### Tuning the density of states near the Fermi level of V2C (CdI2 type) by biaxial strain in the (0001) plane

The question is at which biaxial strain in the (0001) plane the density of states near the Fermi level of V2C (CdI2 type) reaches 0.60 states/eV per atom, within 0.01 states/eV per atom. I answer it with PBEsol calculations in GPAW. My calculations are restricted to the settings 0, +0.75, +1.5 and +2.25 %, so I cannot evaluate any value in between.

My first calculation is at +2.25 %, with a result of 0.63 states/eV per atom. The first run, at the extreme end of the available settings, gave a result that was too high, so only the settings on one side of it remain. I continue with +1.5 %, which gives 0.60 states/eV per atom. With this the target is met, and I close the search after two runs.